The aim is the strain along [110] under uniaxial stress giving RhRe (P4/mmm) a Fermi velocity of 5.047 ×10⁵ m/s, within 0.010 ×10⁵ m/s, found by PBE calculations in Quantum ESPRESSO. Results are available solely for -1, 0, +1 and +2 %.

A first calculation at −1 % yields 5.116 ×10⁵ m/s. With the first run at the end of the range already too high, the remaining candidates lie on one side. Of these, 0 % comes next and gives 5.045 ×10⁵ m/s.

The target of 5.047 ×10⁵ m/s is thus met within the tolerance. The exact target of 5.047 ×10⁵ m/s corresponds, by interpolation, to about −0.03 %.